**Selecting from crystals that contain selenium by formation energy**

Which of the 10 crystals that contain selenium reaches a formation energy of -0.6025 eV/atom, within 0.0300 eV/atom? To answer this, r2SCAN calculations in VASP 6.6.1 are run for one candidate at a time. Known in advance, the mean atomic mass of the candidates is shown below.

| candidate | mean atomic mass (u) |
|---|---|
| Cd5SeS4 (Imm2) | 77 |
| Pb5TeSe2S2 (I-4m2) | 139 |
| Cd2SeS (R-3m) | 84 |
| SnPb3Se2S2 (Pmm2) | 120 |
| BiSbSe4 (Cmcm) | 108 |
| CsYSe2 (R-3m) | 95 |
| Pb7SeS6 (C2/m) | 123 |
| MgZn2SeS2 (P3m1) | 50 |
| Cd3Te2Se (P31m) | 112 |
| CdHg5Se6 (P1) | 132 |

Among crystals that contain selenium, a higher mean atomic mass has mostly gone with a higher formation energy in earlier results. The choice of candidates follows this trend.

Starting with CdHg5Se6, the calculation gives -0.3093 eV/atom.

This is too high, so a crystal with a lower mean atomic mass is next: SnPb3Se2S2, with 120 u. It gives -0.5896 eV/atom.

Here the search stops, since this crystal meets the target within the tolerance.